## Finding the strain along [0001] under uniaxial stress that gives HfN (NiAs type) a chosen volume per atom

For HfN (NiAs type), the question is which strain along [0001] under uniaxial stress gives a volume per atom of 11.422 Å³, with a tolerance of 0.010 Å³. The runs use PBEsol in VASP 6.6.1. Calculations are available only at -1.2, 0, +1.2 and +2.4 %.

Starting at 0 %, the result is 11.334 Å³.

The value found up to this point is too low. Stretching a crystal usually gives it more volume, so the search moves to +1.2 %, where the result is 11.418 Å³.

Since the value is now within the tolerance, no further runs are needed. The search took two runs in all.